# Looking through crystals that contain cadmium to match a required shear modulus

I wanted to find out which of 12 crystals that contain cadmium had a shear modulus of 67.41 GPa, within 1.00 GPa. The candidates were calculated one at a time with SevenNet-0 in SevenNet 0.13.0.

From earlier calculations, the formation energy of every candidate was already known. These values are listed below.

```
candidate,structure,formation energy (eV/atom)
ZnCdGeO4,Imma,-1.3689
Mg3Zn2CdO6,Pm,-1.9652
Zn3CdO4,Cm,-1.3351
Zn4CdS5,I-4m2,-0.7685
ZnAl4CdO8,F-43m,-2.5460
MgZn2CdO4,Ima2,-1.6122
Cd4TeSeS2,Amm2,-0.5746
CdPbSeS,R3m,-0.5237
CdSn2Te2Se,P3m1,-0.3691
Cd2Pb3Te2Se3,C2/m,-0.4764
ZnCd3O4,P-43m,-1.1294
ZnCdSi2Bi4,I-4,0.3124
```

Earlier results for crystals that contain cadmium showed that those with a higher formation energy mostly had a lower shear modulus, and this was used to guide the choice of candidates.

1. The search began with Cd4TeSeS2. Its shear modulus came out as 12.63 GPa.
2. To bring the value up, a candidate with a lower formation energy was needed. The choice was ZnAl4CdO8, at -2.5460 eV/atom, and its result was 67.36 GPa.

Since this was close enough to 67.41 GPa, this crystal was the one looked for and the search ended after two runs.